At which biaxial strain in the (001) plane does HfNiSi2 (Pmn2_1) reach a volume per atom of 14.47 Å³, within 0.01 Å³? We settle this with CHGNet 0.3.0 calculations done in the chgnet package. The calculations can be done at 0, +0.5, +1 and +1.5 % and at no other settings.

Our first calculation was done at +1 %. It gives 14.42 Å³. Our current value was too low. Physics helps here: stretching a crystal usually gives it more volume. That fixes the side of the next setting, +1.5 %, and the run there gave 14.46 Å³. This result is inside the tolerance, so the search is complete.